At which biaxial strain in the (100) plane does SnSiO4 (P2) have an in-plane stress of -1.37 GPa, within 0.10 GPa? To be answered by MACE-MPA-0 calculations in MACE. Runs are available only at -2.4, -1.2, +1.2 and +2.4 %.

Start at -1.2 %. Result: -0.70 GPa.

Value so far is too high. Since more stretching needs more tensile stress, the next setting is -2.4 %, which gives -1.43 GPa.

This is within the tolerance around the target of -1.37 GPa, so the search ends here after two runs.

Interpolation between the bracketing runs gives about -2.30 % for -1.37 GPa.